# Screening of crystals of space group Cmm2 for band gap

Among 10 crystals of space group Cmm2, a crystal with a band gap of 0.650 eV within 0.070 eV is sought. The band gap is obtained for one candidate after another from rev-vdW-DF2 calculations in Quantum ESPRESSO. For all candidates, the mean atomic mass is available in advance, as given in the following table.

| candidate | mean atomic mass (u) |
|---|---|
| Mg5CdS6 | 35.52 |
| CdPb5S6 | 111.73 |
| B7SbN8 | 19.34 |
| Ga7InN8 | 44.68 |
| ScB7N8 | 14.54 |
| BSbN2 | 40.15 |
| AlBN2 | 16.45 |
| B2PN | 16.65 |
| W2S3O3 | 63.98 |
| Zn3CdO4 | 46.57 |

Within crystals of space group Cmm2, earlier results show a smaller band gap for most of those with a higher mean atomic mass. This serves as a guide in choosing among the candidates. The initial candidate is BSbN2, which gives 0.000 eV. Since the result falls short of the target, the next candidate should have a lower mean atomic mass. This is B2PN (16.65 u), which gives 0.610 eV. This is the crystal in question, and no further candidates are examined.